# The band gap of crystals that contain antimony: a search for a given value

To identify which of 8 crystals that contain antimony reaches a band gap of 0.36 eV within 0.06 eV, the band gap is calculated candidate by candidate with r2SCAN as implemented in VASP. As a starting point, the formation energy of each candidate, as determined in earlier calculations, is shown below.

| candidate | structure | formation energy (eV/atom) |
|---|---|---|
| AuSb4 | I4_1/a | 0.18 |
| AlIn6Sb7 | R3m | -0.24 |
| Ta6NbSbN8O8 | P1 | -1.92 |
| Ga3In5Sb5P3 | Pm | -0.23 |
| Al2SbAs | Pmn2_1 | -0.42 |
| GaNi4Sn2Sb | I4/mmm | 0.13 |
| RbMgSb | P4/nmm | -0.73 |
| AlIn4SbAs4 | Cm | -0.39 |

For crystals that contain antimony, it is known from earlier results that the band gap is mostly smaller where the formation energy is higher. This relation served as a guide in the search. Calculation of Ta6NbSbN8O8 as the first candidate yields 2.49 eV. The value is too high, and AlIn4SbAs4, having a higher formation energy of -0.39 eV/atom, is therefore examined. It gives 0.38 eV. The target of 0.36 eV is reached within the tolerance, and the search was completed after two runs with this crystal.